Among 12 crystals of four elements, a crystal with a minimum direct gap within 0.1 eV of 1.9 eV is sought. Each candidate is calculated in turn with LDA, using Quantum ESPRESSO. The crystal structures were relaxed beforehand with r2SCAN+D3(BJ). The mean atomic mass of each candidate is already known and is listed below.

```
candidate	structure	mean atomic mass (u)
WMo3Se2S6	Pm	68.50
W2Mo2Se3S5	P3m1	79.73
ZnCdH4O4	P2/m	24.58
Pt2SnSe3S3	P3m1	93.55
HfSnSe3S	P3m1	94.36
ZrPtSe2S2	Pm	84.73
ZnCdBr2Cl2	Cm	68.08
W2TeSeS2	P3m1	106.40
TaReMo2S8	Pmm2	67.96
VReMo2S8	Imm2	57.13
HfSnSe2S2	P3m1	86.54
GaInTeSe	R3m	97.78
```

For crystals of four elements, earlier results indicate that the minimum direct gap is mostly smaller where the mean atomic mass is higher. The choice of candidates follows this.

A first calculation for W2Mo2Se3S5 gives 0.9 eV. Below the target, the search moves to a lower mean atomic mass and takes TaReMo2S8 (67.96 u). This gives 1.4 eV. A linear estimate from the last two results places the target near a mean atomic mass of 56.19 u. The closest remaining candidate is VReMo2S8, at 57.13 u, with 1.1 eV. The result for VReMo2S8 moved away from the target, against the rule of thumb, so the mean atomic mass is not all that counts. The search continues. Being below the target, this calls for a lower mean atomic mass. ZnCdH4O4, at 24.58 u, gives 1.9 eV. With a result inside the tolerance, this is the crystal sought, found after four runs.